Search over biaxial strain in the (001) plane for a given strain normal to the plane of YSc2InN4 (Pmm2)

This section determines, by PET-OMAD-S calculations in UPET 0.3.1, the biaxial strain in the (001) plane that brings the strain normal to the plane of YSc2InN4 (Pmm2) to 0.63 % with a tolerance of 0.10 %. The set of permitted settings is limited to -2, -1, +1 and +2 %, and any run must use one of these.

The first run, at +1 %, gives -0.55 %. The value so far is too low. Since a crystal that is stretched in a plane usually gets thinner across it, the next setting lies on the side this indicates, and -2 % gives 1.19 %. On a linear estimate from the two most recent runs, the target lies near -1.0 %. A run at -1 %, the nearest available setting, gives 0.59 %. The target is reached to within tolerance, and the search ends.

The runs described above are listed in the table below in the order in which they were carried out.

| strain (%) | normal strain (%) |
|---|---|
| 1 | -0.55 |
| -2 | 1.19 |
| -1 | 0.59 |